Using PBEsol in GPAW 26.7.0, I looked for the biaxial strain in the (001) plane that brings the mean nearest-neighbour distance of Sr2HfSnO6 (I4/m) to 2.1539 Å, to within 0.0010 Å. I should say that runs are possible at -3, -2, -1 and 0 % and at nothing in between.

The first run, at 0 %, gave 2.1636 Å. Up to now the value is too high. It is known that stretching a crystal usually moves its atoms apart. Following that, the search moves on to −2 %, where the result is 2.1454 Å. A straight line through the last two runs reaches the target at about −1.1 %. The nearest setting available is −1 %, which gave 2.1544 Å. That meets the target within the tolerance, so there was no need to go further. In all, the search used three runs.